Locating a desired electron affinity among sheets that contain tellurium

Which of 14 sheets that contain tellurium comes to an electron affinity of 4.35 eV, within 0.03 eV? Calculations with rVV10 in the unnamed plane-wave code, made one candidate at a time, answer this. For each candidate, the band gap was already available from earlier calculations. These values are as follows.

| candidate | form | band gap (eV) |
|---|---|---|
| HfTiGe2Te8 | 2 layers | 0.351 |
| SiSbTe3 | 2 layers | 0.695 |
| SiBiTe3 | 3 layers | 0.753 |
| As2Te2S | turned 180°, Te over S | 0.698 |
| GeSnBi4Te8 | single layer | 0.671 |
| ScInTe3 | 2 layers | 0.401 |
| Sn3TeSe8 | single layer | 0.368 |
| InGeTe3 | single layer | 0.708 |
| Bi4Sb2Te8S | 2 layers | 0.392 |
| Mo5Te2Se8 | 2 layers | 1.060 |
| ThTe3 | single layer | 0.649 |
| Sc4Te5Se | 2 layers | 0.411 |
| BiSb5Te6Se3 | 2 layers | 0.378 |
| GeSbTe3 | 2 layers | 0.297 |

The choice was guided by earlier results for sheets that contain tellurium, in which a larger band gap mostly came with a smaller electron affinity. A first calculation for ScInTe3 gave 4.85 eV. This is too high, so I turned to a crystal with a larger band gap: InGeTe3, whose band gap is 0.708 eV. It gave 4.66 eV. To bring the value down, I chose SiBiTe3, whose band gap is larger at 0.753 eV. Its result was 4.36 eV. This crystal is the one that was sought, and the search ended after three runs.